## Which biaxial strain in the (100) plane gives MnFeGe4 (I422) the wanted maximum atomic spin moment

We searched for the biaxial strain in the (100) plane that gave MnFeGe4 (I422) a maximum atomic spin moment of 1.26 μB, within 0.01 μB. The calculations used PW91 in VASP 6.6.1. Before these calculations, the structures were relaxed with PBEsol. Runs were possible only at -2, -1, 0, +1 and +2 %.

The search began at 0 %, which gave 1.29 μB.

That was too high. One run did not show which way to go, so we tried +1 %. It gave 1.31 μB.

The direction was wrong. We tried −2 % instead, on the opposite side. The value was 1.24 μB.

A straight line through the last two runs reached the target at about −1.1 %. The nearest available setting was −1 %. It gave 1.27 μB.

The target was 1.26 μB, and this result fell within the tolerance. The search ended.